Among 10 crystals that contain carbon, we look for one with a mean nearest-neighbour distance of 2.02 Å, within 0.02 Å. We calculate candidates one by one with PBEsol in GPAW. Our starting point is the mean atomic mass of each candidate, listed below.

| candidate | structure | mean atomic mass (u) |
|---|---|---|
| Hf8C5 | R-3m | 114.46 |
| ZrNb3Al2C2 | P3m1 | 55.99 |
| SiGe4C | Cm | 55.10 |
| Cr6C5 | C2/m | 33.82 |
| Si6Ge2Sn3C | Cm | 56.83 |
| ZrNb2CN2 | I4/mmm | 52.84 |
| ZrSi5SnC5 | P3m1 | 34.20 |
| CO2 | P4_12_12 | 14.67 |
| Na6Mn2AsPC2O14 | Pm | 23.14 |
| SnGeSiC | Pmm2 | 57.86 |

Earlier results for crystals that contain carbon show that those with a higher mean atomic mass mostly have a larger mean nearest-neighbour distance. We use this to guide the choice. We start with Cr6C5, whose mean nearest-neighbour distance comes out at 1.89 Å. Too low. A higher mean atomic mass should help, so we try ZrNb2CN2 (52.84 u) and get 2.20 Å. We fit a straight line to the last two results and read off a mean atomic mass of about 41.80 u. Next is ZrSi5SnC5, whose mean atomic mass of 34.20 u is closest. It gives 1.97 Å. The three runs do not produce a match. We expect the wanted crystal to have a mean atomic mass between 34.20 u and 52.84 u, based on the results so far and the guiding rule, yet no untried candidate falls between these values. The closest result remains 1.97 Å, for ZrSi5SnC5.